## Tuning the density of InP (zinc blende) by biaxial strain in the (110) plane

The question is which biaxial strain in the (110) plane brings the density of InP (zinc blende) to 4.837 g/cm³, within 0.010 g/cm³. Each run uses LDA+SOC in the unnamed code. Only the settings -2, -1, 0, +1 and +2 % are available for runs.

Starting at 0 % gives 4.901 g/cm³.

The current value is too high. As stretching a crystal usually lowers its density, the search steps to +1 % and obtains 4.838 g/cm³.

That is close enough to 4.837 g/cm³, within tolerance, so no further run is made.